Question: which of 11 crystals of space group P6_3/mmc has a band gap of 0.878 eV, within 0.090 eV? The band gap is calculated with r2SCAN in GPAW, one candidate at a time. Relaxation of the structures was done earlier, with rev-vdW-DF2.

Candidates and their known mean atomic mass:

| candidate | mean atomic mass (u) |
|---|---|
| WSe2 | 113.9 |
| BSb | 66.3 |
| ReTe2 | 147.1 |
| VTe2 | 102.0 |
| AlN | 20.5 |
| HfS2 | 80.9 |
| BN | 12.4 |
| CoTe2 | 104.7 |
| AlP | 29.0 |
| GaN | 41.9 |
| SnTe | 123.2 |

For crystals of space group P6_3/mmc, earlier results indicate that the band gap is mostly smaller where the mean atomic mass is higher. The search uses this to decide which candidate to try.

BSb is calculated first. It gives 0.000 eV. Too low. Next is a crystal with a lower mean atomic mass, AlP at 29.0 u. Result: 0.903 eV. That matches 0.878 eV. Search done after two runs.